### Following the volume per atom of V3Ag2TeS6 (P-62m) as the strain along [1-100] under uniaxial stress changes, up to the target value

For V3Ag2TeS6 (P-62m), where does the volume per atom hit 16.694 Å³, to within 0.020 Å³, as we vary the strain along [1-100] under uniaxial stress? We find out with PBEsol in VASP. Keep in mind, though, that runs are possible at -2.4, -1.2, 0, +1.2 and +2.4 % and nowhere in between.

Beginning at 0 %, the result is 16.941 Å³.
What we have so far is too high. Physics helps here: stretching a crystal usually gives it more volume. Following that, the next setting is -1.2 %, and it gives 16.816 Å³.
From the last two runs, a straight line suggests about -2.4 %. So -2.4 % is next, being the nearest we have, and it comes out at 16.694 Å³.
That is close enough, and with three runs made the search is finished.